## Finding the biaxial strain in the (001) plane that gives PbO (P4/nmm) a chosen mean nearest-neighbour distance

The aim here is to find the biaxial strain in the (001) plane at which the mean nearest-neighbour distance of PbO (P4/nmm) reaches 2.325 Å, to within 0.001 Å. This was done with calculations using PBE+D3(BJ) in Quantum ESPRESSO. For this part of the report, the only settings that could be modelled were -1.5, -1, -0.5 and 0 %.

The search began with a run at 0 %, giving 2.338 Å. It is known that stretching a crystal usually moves its atoms apart. As the result up to this point was too high, this pointed towards -0.5 %, which gave 2.334 Å. The last two runs, joined by a straight line, point to about -1.62 %. At -1.5 %, the closest setting to that, the value is 2.325 Å. The result is within the tolerance of the target, so the search finished after three runs.